We look for the biaxial strain in the (001) plane at which MgZnO2 (Pmn2_1) has a strain normal to the plane of −2.26 %. A deviation of up to 0.20 % is accepted. The calculations use rigid-ion Morse in LAMMPS 22 Jul 2025. The available settings are limited to -1, -0.5, +0.5 and +1 %.

The first run is at −1 %. It gives 1.86 %. The last value was too high. It is known that a crystal that is stretched in a plane usually gets thinner across it. We therefore try +0.5 %. With this setting the result is −1.02 %. By a linear estimate, the target lies at about +1.15 %. We take the nearest available setting, +1 %. The result is −2.15 %. This value is close enough to −2.26 %. The search ends after three runs.